We have 12 crystals that contain oxygen and want one whose volume per atom is 21.9 Å³, give or take 0.2 Å³. We calculate the volume per atom for one candidate after another with PBE+U in VASP 6.6.1. The table gives the mean atomic mass of each candidate, which we know from the start:

```
candidate            mean atomic mass (u)
NbNi2AsO7 (Cm)                         36
LiZn2Cr3O8 (R-3m)                      30
CaMn3Si4O12 (Im-3)                     25
Cs2Rb3Fe3O6 (I-42d)                    56
Sr2VAlO5 (Ima2)                        37
MnCo7O12 (P-1)                         33
LiFeSO4 (Cmcm)                         23
Na2CrFeO4 (Imma)                       27
BaMn3Cr4O12 (Im-3)                     35
Ca3CoO4F (I4/mcm)                      29
MnIn2O5 (Cmc2_1)                       46
MnNiCuO4 (Cmcm)                        34
```

If we look at earlier results for crystals that contain oxygen, a higher mean atomic mass mostly comes with a larger volume per atom. We choose the next candidate with that in mind.

We begin with BaMn3Cr4O12 and get 10.8 Å³. Too low. We move to a higher mean atomic mass and take Cs2Rb3Fe3O6, whose mean atomic mass is 56 u. It gives 21.8 Å³. That matches what we want, so this crystal is our answer.